## Finding the pressure that gives Fe5Ni3Pt2 (P2/m) a chosen lattice parameter a

For Fe5Ni3Pt2 (P2/m), we look for the pressure at which the lattice parameter a comes to 6.2221 Å, within 0.0050 Å. Each run is a calculation with PBEsol in VASP. Calculations are available only at the following settings: 0, 4, 8 and 12 GPa.

A first run at 0 GPa yields 6.2596 Å. The value so far is too high. Since pressure usually shortens the lattice parameters, the next setting should lie on the side this indicates, so we try 8 GPa. It gives 6.1910 Å. From a straight line through the two most recent results, the target lies at about 4.4 GPa. So the next run is at 4 GPa, the nearest available setting. It gives 6.2240 Å. This lies close enough to the target, and we stop here.